### Finding the thickness of a film with (11-20) faces that gives ZrBeSi (P6_3/mmc) a chosen surface energy

The task is to find the thickness of a film with (11-20) faces at which the surface energy of ZrBeSi (P6_3/mmc) reaches 2.43 J/m², within 0.01 J/m². Calculations with PBEsol in VASP 6.6.1 answer it. The search is limited to 3.7, 5.6, 7.4 and 9.3 Å. Runs cannot be made at any other setting.

At 9.3 Å, the first calculation gives 2.55 J/m². Run one sat at the edge of the available settings. It came out too high. The remaining candidates all lie on one side. Next is 7.4 Å. Its value is 2.54 J/m². Right direction, too small a step. The search continues at 5.6 Å. It gives 2.52 J/m². The last step closed part of the gap. Going further, to 3.7 Å, gives 2.43 J/m². This lies within the tolerance. The search took four runs.